The target is a maximum zone-centre phonon frequency without LO shift of 371.5 cm⁻¹, with a tolerance of 20.0 cm⁻¹. There are 15 crystals of space group Pmm2 to choose from. Each maximum zone-centre phonon frequency without LO shift comes from a PBEsol calculation in VASP.

The following values of the mean nearest-neighbour distance were calculated earlier. There is one per candidate.

```
candidate    mean nearest-neighbour distance (Å)
Si7Sn                                       2.38
SrSnS2                                      2.84
BaSrZr2O6                                   2.22
Nb2AsP                                      2.55
TaNb2VN4                                    2.16
Ni3Ir                                       2.51
Na2ZnGeO4                                   2.03
BAsC2                                       1.75
Al4BiSbP2                                   2.48
SnPbSeS                                     2.86
ScNbPb2O6                                   2.04
Mg3HgTe3S                                   2.63
MnFe3                                       2.38
Ga2In2Sb3As                                 2.62
AlCuRh2                                     2.57
```

For crystals of space group Pmm2, earlier data link mean nearest-neighbour distance and maximum zone-centre phonon frequency without LO shift in opposite directions. A larger mean nearest-neighbour distance mostly comes with a lower maximum zone-centre phonon frequency without LO shift. The search follows this link.

First, SnPbSeS is calculated. It gives 138.3 cm⁻¹.

The result is below the target. The next candidate should have a smaller mean nearest-neighbour distance. That is AlCuRh2, at 2.57 Å, which gives 334.7 cm⁻¹.

By a straight line through the last two results, the target lies near a mean nearest-neighbour distance of 2.52 Å. The next candidate is Ni3Ir, with 2.51 Å. It gives 274.8 cm⁻¹.

The result for Ni3Ir moved away from the target, against the rule of thumb. So the mean nearest-neighbour distance is not all that counts. The search goes on. Since the value is too low, the next candidate has a smaller mean nearest-neighbour distance: Si7Sn, with 2.38 Å. Result: 495.9 cm⁻¹.

A straight line through the last two results puts the target at a mean nearest-neighbour distance of about 2.45 Å. Of the crystals left, Al4BiSbP2 comes nearest, with 2.48 Å. It gives 377.7 cm⁻¹.

The search is complete after five runs. This crystal meets the target.